Target: a mean nearest-neighbour distance of 2.830 Å for InSb (zinc blende), within 0.001 Å. Calculations with r2SCAN+rVV10 in VASP search over strain along [111] under uniaxial stress. Available settings for runs: -1, -0.5, 0, +0.5 and +1 %, and none in between.

The first run, at 0 %, gives 2.827 Å. It is known that stretching a crystal usually moves its atoms apart. With the current value too low, the next setting is +1 %, giving 2.830 Å. With 2.830 Å at +1 %, the target of 2.830 Å is met after two runs.